Which of the crystals with the hcp structure has the wanted maximum zone-centre phonon frequency without LO shift?

The question here is which of 12 crystals with the hcp structure reaches a maximum zone-centre phonon frequency without LO shift of 204 cm⁻¹, give or take 6 cm⁻¹. We calculated the maximum zone-centre phonon frequency without LO shift one candidate at a time, using MACE-MPA-0 in MACE 0.3.16. Earlier calculations give us the volume per atom of each candidate, listed in the following table.

| candidate | volume per atom (Å³) |
|---|---|
| Sc | 24.322 |
| Pd | 15.614 |
| Nb | 18.801 |
| Mn | 10.996 |
| In | 27.389 |
| Yb | 40.332 |
| Fe | 10.058 |
| Co | 10.869 |
| Cu | 12.045 |
| Ru | 13.865 |
| Mo | 16.198 |
| Be | 7.759 |

Our choice was guided by earlier results for crystals with the hcp structure, where those with a larger volume per atom mostly have a lower maximum zone-centre phonon frequency without LO shift.

First we calculated Pd: 193 cm⁻¹. The result is too low. Cu, with a volume per atom of 12.045 Å³, is a candidate with a smaller volume per atom, and it gives 236 cm⁻¹. A straight line through the last two results puts the target at a volume per atom of about 14.701 Å³. Of the candidates left, Ru comes nearest (13.865 Å³), and it gives 201 cm⁻¹. This matches 204 cm⁻¹ within the tolerance, so the search is over.